Here's the question. We have 8 crystals of space group Cmm2 that contain molybdenum. Which one has a density of states near the Fermi level of 0.46 states/eV per atom, within 0.02 states/eV per atom? We calculate the density of states near the Fermi level with PBEsol in GPAW, one candidate at a time. The table lists the mean atomic mass for each candidate. We have those numbers already.

```json
[
  {"candidate": "Zr2V3W4Mo", "mean atomic mass (u)": 116.66},
  {"candidate": "NbW2Mo", "mean atomic mass (u)": 139.13},
  {"candidate": "NiWMo2", "mean atomic mass (u)": 108.61},
  {"candidate": "Nb2WMo3", "mean atomic mass (u)": 109.58},
  {"candidate": "Ta2W3Mo", "mean atomic mass (u)": 168.23},
  {"candidate": "TaW2Mo", "mean atomic mass (u)": 161.15},
  {"candidate": "TaW2Mo3", "mean atomic mass (u)": 139.41},
  {"candidate": "TiTa3Mo4", "mean atomic mass (u)": 121.81}
]
```

Earlier results for crystals of space group Cmm2 that contain molybdenum show a pattern. Those with a higher mean atomic mass mostly have a lower density of states near the Fermi level. We use that to pick the next candidate.

Let's begin with NiWMo2. We get 0.78 states/eV per atom. Too high. So next we want a higher mean atomic mass. That's TaW2Mo3, at 139.41 u. It gives 0.47 states/eV per atom. So this is the crystal we were looking for.